At which biaxial strain in the (0001) plane does the mean nearest-neighbour distance of Y2ScInN4 (R3m) attain 2.333 Å, within a tolerance of 0.002 Å? This question is addressed by PBE calculations in VASP 6.6.1. In the present work, only the settings -3.6, -2.4, -1.2 and 0 % were accessible to calculation.

A first calculation is made at 0 %, giving 2.359 Å. The value obtained so far is too high. Since stretching a crystal usually moves its atoms apart, the next run used -1.2 %, which gave 2.346 Å. From a linear estimate through the last two points, the target is expected near -2.4 %. We therefore run at -2.4 %, the closest available setting, and obtain 2.332 Å. The result agrees with the target of 2.333 Å within the tolerance, which concludes the search.